A survey of crystals of space group C2/m for a prescribed minimum direct gap

The search covers 8 crystals of space group C2/m, of which one with a minimum direct gap of 1.662 eV, to within 0.050 eV, is required. Each candidate is calculated individually with rVV10 in the unnamed plane-wave code.

Earlier calculations provide the formation energy for every candidate, as given in the following table.

```
candidate   formation energy (eV/atom)
ZrPtS4                           -0.99
GeSnBi4S8                        -0.49
GeSnBi4Te8                       -0.22
GeSnBi4Se8                       -0.38
FePS3                            -0.34
W2TeSe3                          -0.32
AlB3N4                           -1.01
Nb2Sn3S10                        -0.73
```

Previous results for crystals of space group C2/m indicate that the minimum direct gap is mostly smaller where the formation energy is higher. This relation informs the selection.

GeSnBi4Te8 is calculated first and gives 0.403 eV. The result lies below the target. A candidate with a lower formation energy is therefore selected, namely ZrPtS4, at -0.99 eV/atom, and its calculation yields 0.688 eV. Since the value falls short of the target, the next candidate should have a lower formation energy. The choice falls on AlB3N4 (-1.01 eV/atom), which gives 2.757 eV. On the basis of the results obtained so far and the criterion that guided the search, the desired crystal would be expected to have a formation energy between -1.01 eV/atom and -0.99 eV/atom. None of the remaining candidates falls within this interval, and the search therefore ends without a match. The closest result was that of ZrPtS4, at 0.688 eV.